**The pressure at which NaNO2 (Imm2) reaches a target minimum optical phonon frequency**

At which pressure does the minimum optical phonon frequency of NaNO2 (Imm2) come to 146 cm⁻¹? We accept results within 4 cm⁻¹. The calculations use PBEsol+D3 in SIESTA. The runs are limited to 0, 2.5, 5 and 10 GPa.

We start at 5 GPa. The result is 171 cm⁻¹. The value is too high. With only one run, we do not know which direction helps. We try 10 GPa next and get 176 cm⁻¹.

That step was in the wrong direction. The next run is at 0 GPa, on the opposite side. The result is 135 cm⁻¹. From the last two runs, a straight line puts the target near 2.7 GPa. We use 2.5 GPa, which is nearest. This gives 155 cm⁻¹. The settings 0 GPa and 2.5 GPa are neighbours. The target of 146 cm⁻¹ lies between their results. Neither result is within the tolerance. The closest one is 2.5 GPa, with 155 cm⁻¹. A straight line between the two results reaches the target at about 1.4 GPa.

All the runs described above are listed here in order.

| pressure (GPa) | min. optical phonon at Γ (cm⁻¹) |
|---|---|
| 5 | 171 |
| 10 | 176 |
| 0 | 135 |
| 2.5 | 155 |